To answer at which thickness of a hydrogen-capped film with (001) faces the electron affinity of Ge (diamond) reaches 3.85 eV within 0.02 eV, runs with optB88-vdW in SIESTA are carried out. Before these calculations, all structures were relaxed with PBEsol. Within this work, runs are possible at 5.7, 7.1, 8.5 and 9.9 Å and at no other settings.

At 7.1 Å, the first run yields 3.63 eV.

Since the value is too low and one run alone cannot show the direction, a second run follows at 8.5 Å, giving 3.77 eV.

The last step went the right way but not far enough, so the next run is at 9.9 Å, further on. It gives 3.84 eV.

This meets the target: at 9.9 Å, the result is 3.84 eV, reached after three runs.

The table below lists all runs described above, in the order in which they were carried out.

```
thickness (Å)  electron affinity (eV)
7.1                              3.63
8.5                              3.77
9.9                              3.84
```